### A prescribed mean nearest-neighbour distance for VBO3 (R-3c) and the biaxial strain in the (0001) plane required to reach it

Calculations with PBE, performed with Quantum ESPRESSO 7.5, are used to establish at which biaxial strain in the (0001) plane the mean nearest-neighbour distance of VBO3 (R-3c) comes to 1.5202 Å within 0.0005 Å. The settings open to calculation are restricted to -1, -0.5, 0, +0.5 and +1 %.

A first calculation is made at 0 %, giving 1.5176 Å.

The value obtained so far is too low. Since stretching a crystal usually moves its atoms apart, the next run is made at +0.5 %, which gives 1.5202 Å. Since this falls within the tolerance, the search is complete, two runs having been made.